Goal: find the pressure at which Au3PtSn2Bi2 (P3m1) has a volume per atom of 23.99 Å³, within 0.03 Å³. We use PBE calculations in the unnamed code. The data set covers 0, 0.5, 1 and 2 GPa and no other settings.

We start at 0 GPa. This gives 24.56 Å³. Because pressure lowers the volume per atom, a value that is too high calls for a move to 1 GPa. The run with 1 GPa gives 24.26 Å³.

A straight line through the last two runs reaches the target at about 1.90 GPa. The nearest available setting is 2 GPa. It gives 23.99 Å³. The target is met within the tolerance. The search ends after three runs.